### Crystals that contain gallium: which one has the wanted lattice thermal conductivity at 300 K

The question is which of 11 crystals that contain gallium has a lattice thermal conductivity at 300 K of 119.4 W/(m K), within 1.0 W/(m K). The lattice thermal conductivity at 300 K is calculated with PET-MAD-S 1.6 in UPET, one candidate at a time. Each candidate has a known transverse speed of sound from previous calculations. The table shows these values.

```
candidate,structure,transverse speed of sound (km/s)
GaIn6P7,R3m,2.6
Ga4SbAsP2,Pmm2,2.9
AlGa2N3,I-4m2,4.7
GaIn5BiP5,Pmm2,2.2
GaIn6Sb7,R3m,2.0
GaInSbAs,P3m1,2.3
YAl2GaN4,P-42m,4.0
GaIn5Sb6,P3m1,1.9
Al3Ga3Sb5As,P3m1,2.5
Al2GaAs3,I-4m2,3.1
Al2GaIn2P5,R3m,3.2
```

Earlier results for crystals that contain gallium show a trend. Those with a higher transverse speed of sound mostly have a higher lattice thermal conductivity at 300 K. This trend guides the choice of candidates.

First, Al3Ga3Sb5As is calculated. It gives 25.4 W/(m K). The last result is too low. A higher transverse speed of sound should help, so AlGa2N3 (4.7 km/s) is calculated. It gives 119.5 W/(m K). This matches the target of 119.4 W/(m K) within the tolerance. The search ends with this crystal.